# Finding the biaxial strain in the (100) plane that gives Ca2GeO4 (I4/mmm) a set onset of strong absorption

We calculate the onset of strong absorption of Ca2GeO4 (I4/mmm) with HSE06 in VASP 6.6.1 at several values of the biaxial strain in the (100) plane until it equals 6.418 eV within 0.020 eV. Only the settings -0.75, 0, +0.75 and +1.5 % are available for runs.

At 0 %: 6.531 eV. The value exceeds the target. A second run at +1.5 %, to find the direction, gives 6.311 eV. The last two runs, joined by a straight line, point to about +0.77 %. At +0.75 %, the closest available, the result is 6.423 eV. This lies within the tolerance. Done after three runs.

The runs are listed below in the order in which they were made.

| strain (%) | onset of absorption above 10 per μm (eV) |
|---|---|
| 0 | 6.531 |
| 1.5 | 6.311 |
| 0.75 | 6.423 |